Our target is a shear modulus of 96.5 GPa, within 4.0 GPa, among 14 crystals that contain manganese. The shear modulus is calculated one crystal at a time with MACE-MPA-0 in MACE 0.3.16.

From earlier calculations we already know the volume per atom of each candidate:

```
candidate,volume per atom (Å³)
Mn3Co3AsP2 (P-62m),11.951
Mn2PdPt (Pmmm),15.141
MnFe2Co3Ni6 (Pmm2),11.265
Li2MnSnS4 (I-42m),22.080
MnCoTeSe (P3m1),18.654
TaMnFe4 (P-6m2),12.524
MnZn2Al2Ni3 (P4/mmm),12.359
Mn4Bi3As (P-6m2),21.493
Mn3Ga2Co6Si (P-3m1),11.551
Mn3Ni4Pd (Cmmm),12.645
VMnAlB2 (C2/m),9.607
CaMnSnO4 (Imma),14.325
Mn3Cu3Sn2 (P-6m2),15.034
Mn3CoB2 (Fmm2),8.646
```

The choice is guided by earlier results for crystals that contain manganese, in which those with a larger volume per atom mostly have a lower shear modulus. Starting with Li2MnSnS4, we get 17.2 GPa. Below the target, so we choose CaMnSnO4, whose volume per atom of 14.325 Å³ is smaller, and obtain 34.3 GPa. The value is too low. Going to a smaller volume per atom, the next candidate is Mn3CoB2 at 8.646 Å³, giving 163.7 GPa. Going by a straight line through the last two points, a volume per atom of about 11.595 Å³ should hit the target. The nearest candidate left is Mn3Ga2Co6Si (11.551 Å³), giving 98.7 GPa. That matches 96.5 GPa within the tolerance, so this crystal is our answer.